Of 14 crystals of two elements, one is sought whose volume per atom is 18.8 Å³, within 0.5 Å³. Runs use SevenNet-l3i5 in SevenNet 0.13.0, one candidate after another. The table lists the mean atomic mass of each candidate, which is already known.

| candidate | structure | mean atomic mass (u) |
|---|---|---|
| PtRu2 | P6_3/mmc | 132.4 |
| Fe5B2 | C2/c | 43.0 |
| ZnO | P6_3mc | 40.7 |
| FeCu | P4/mmm | 59.7 |
| Hf5Si3 | P6_3/mcm | 122.1 |
| In4Ag | I4/mmm | 113.4 |
| TiMo3 | Cmmm | 83.9 |
| NiSi | C2 | 43.4 |
| Nb3Au | Pm-3n | 118.9 |
| Cu3Ru5 | Im-3m | 87.0 |
| RhPb | P6/mmm | 155.1 |
| NiPd | Pmmn | 82.6 |
| NiCu2 | C2/m | 61.9 |
| LiBi | P4/mmm | 108.0 |

In earlier results for crystals of two elements, the volume per atom was mostly larger where the mean atomic mass was higher. This rule, limited to crystals of two elements, informs the selection.

1. Nb3Au is calculated first and gives 18.2 Å³.
2. That is too low, so next comes a crystal with a higher mean atomic mass: Hf5Si3, at 122.1 u. It gives 18.6 Å³.

This is the crystal that was looked for, so the search ends here.